This search looks for a crystal with an ionisation energy of 5.73 eV, within 0.06 eV, among 12 films that contain cadmium. The ionisation energy is calculated with PBEsol in VASP, one candidate at a time. The table below gives the known mean nearest-neighbour distance of each candidate. The values are taken from earlier calculations.

```
candidate          crystal structure    film  mean nearest-neighbour distance (Å)
Cd2Pb3Se5(010)                  C2/m  12.0 Å                                2.794
Zn4CdS5(11-20)                   R3m   3.8 Å                                2.261
MgZnCdO3(11-20)                 P3m1   8.3 Å                                1.960
Cd2TeSe(100)                  Pmn2_1   6.7 Å                                2.640
CaZnCdSb2(11-20)                P3m1   6.8 Å                                2.777
CdCl2(001)                      Pnnm   7.8 Å                                2.508
CdSe(10-10)                 wurtzite   7.5 Å                                2.572
MgZn3Cd2S6(10-10)               P31m  11.7 Å                                2.335
ZnCdHgS3(11-20)                 P3m1   8.0 Å                                2.381
Cd2AsI(11-20)                    R3m   4.5 Å                                2.608
Cd2SeS(10-10)                 P6_3mc   7.3 Å                                2.490
MgCdTe2(110)                   I-42d   6.9 Å                                2.751
```

The choice of candidates is guided by earlier results for films that contain cadmium. In these, the ionisation energy is mostly lower when the mean nearest-neighbour distance is larger.

The search begins with ZnCdHgS3(11-20), which gives an ionisation energy of 5.90 eV. This result is too high. The next candidate therefore has a larger mean nearest-neighbour distance. It is CdCl2(001), with a mean nearest-neighbour distance of 2.508 Å. Its result is 7.71 eV. CdCl2(001) breaks the expected tendency. Its result is further from the target than before. The mean nearest-neighbour distance is therefore not the only factor. Since the value is too high, the next crystal needs a larger mean nearest-neighbour distance. Cd2Pb3Se5(010) has a mean nearest-neighbour distance of 2.794 Å. Its calculated value is 4.61 eV. The last two results define a straight line in mean nearest-neighbour distance. This line meets the target near 2.691 Å. Cd2TeSe(100) is nearest to that, at 2.640 Å, and gives 5.62 eV. Fitting a straight line to the last two results gives a mean nearest-neighbour distance of about 2.623 Å. Of the candidates left, Cd2AsI(11-20) is closest, with 2.608 Å. It yields 5.56 eV. For Cd2AsI(11-20), the value went the wrong way. The mean nearest-neighbour distance alone does not determine the result. The search goes on. Since the value is too low, the next crystal needs a smaller mean nearest-neighbour distance. CdSe(10-10) has a mean nearest-neighbour distance of 2.572 Å. Its calculated value is 5.70 eV. This crystal meets the tolerance. The search among candidates is complete.